**Dependence of the band gap of Sr2HfSnO6 (P4/mmm) on pressure**

Target: a band gap of 2.39 eV ± 0.02 eV for Sr2HfSnO6 (P4/mmm). Parameter varied: pressure. Method: PBE, CP2K 2026.2. Only the settings 0, 2, 4 and 6 GPa are available for the calculations.

Run 1, at 0 GPa, gives 2.09 eV. Since the result at the extreme setting was already too low, the search continues on the one remaining side with 2 GPa, which gives 2.25 eV. A straight line through the last two runs reaches the target at about 3.8 GPa. The nearest available setting is 4 GPa, which gives 2.40 eV. This meets the target of 2.39 eV within the tolerance, and the search stops here.